Among 13 crystals that contain tin, one with a Debye temperature of 451.4 K is sought. The tolerance is 10.0 K. Candidates are calculated one after another with SevenNet-l3i5 in SevenNet.

The following table gives the mean nearest-neighbour distance of each candidate. The values come from earlier calculations.

| candidate | structure | mean nearest-neighbour distance (Å) |
|---|---|---|
| Si2Ge11Sn3 | Pm | 2.4984 |
| TaGeSnC | P3m1 | 2.2413 |
| HfGeSn2O8 | P-1 | 1.9916 |
| ThPdSn | half-Heusler | 2.9466 |
| TiMn2SnO6 | R3 | 2.0169 |
| MgZnSn2O6 | R3 | 2.0612 |
| BaHf2SnO6 | Pmm2 | 2.1721 |
| CoNi2Sn2S2 | C2/m | 2.3201 |
| HfSiGeSnO8 | Pmmm | 1.9433 |
| ZnCdSn2O6 | Cm | 2.0540 |
| HfGeSn2O8 | P2/m | 2.0156 |
| Hf2SiSnO8 | Pmmm | 1.9760 |
| HgGeSnO | R3m | 2.2787 |

The choice of candidates is guided by earlier results. For crystals that contain tin, those with a larger mean nearest-neighbour distance mostly have a lower Debye temperature.

The search starts with HgGeSnO. The result is 147.9 K. The result is too low. So the search turns to a smaller mean nearest-neighbour distance. The choice is HfSiGeSnO8, at 1.9433 Å. Its result is 582.1 K. The last two results define a straight line. It reaches the target at a mean nearest-neighbour distance of about 2.0443 Å. ZnCdSn2O6 is nearest among those left, at 2.0540 Å, and it gives 301.4 K. The straight line through the last two results points to a mean nearest-neighbour distance of about 1.9948 Å. The next candidate is HfGeSn2O8 (P-1), at 1.9916 Å. Its value is 524.4 K. A linear estimate gives about 2.0120 Å for the mean nearest-neighbour distance. Among the remaining crystals, HfGeSn2O8 (P2/m) at 2.0156 Å is nearest. It gives 522.0 K. This result is too high. A crystal with a larger mean nearest-neighbour distance is therefore next. This is TiMn2SnO6, with a mean nearest-neighbour distance of 2.0169 Å. It gives 447.1 K. TiMn2SnO6 meets the target with 447.1 K. The search took six runs.